Find the share of S replaced by Se at which Na2S3 (Cmc2_1) has a band gap of 1.485 eV, within 0.030 eV. The runs use r2SCAN+rVV10 in VASP. The search is restricted to 0, 16.7, 66.7, 83.3 and 100 %, since no other settings can be run.

At 66.7 %, the first run gives 0.992 eV. One run below the target fixes no direction, so a second is made at 0 %, giving 1.491 eV. This lies within the tolerance, so the search ends after two runs.